The question here is simple: which pressure gives H4C9N2O (C2/m) a lattice parameter a of 9.76 Å, to within 0.03 Å? We answer it step by step with r2SCAN+D3(BJ) calculations in the unnamed plane-wave code. You cannot pick any setting you like, though. A run can be carried out at 0, 2, 4 and 6 GPa only.

At 0 GPa, the first run comes out at 10.34 Å. With the value currently too high, we can use the fact that pressure usually shortens the lattice parameters. This points us to 4 GPa, which gives 9.90 Å. Using a linear estimate based on the last two runs, the target should lie at about 5.3 GPa. We try 6 GPa, the nearest available setting, which gives 9.77 Å. That falls within the tolerance, and the search is complete.

The table below lists every run described above, in the order in which they were carried out.

| pressure (GPa) | a (Å) |
|---|---|
| 0 | 10.34 |
| 4 | 9.90 |
| 6 | 9.77 |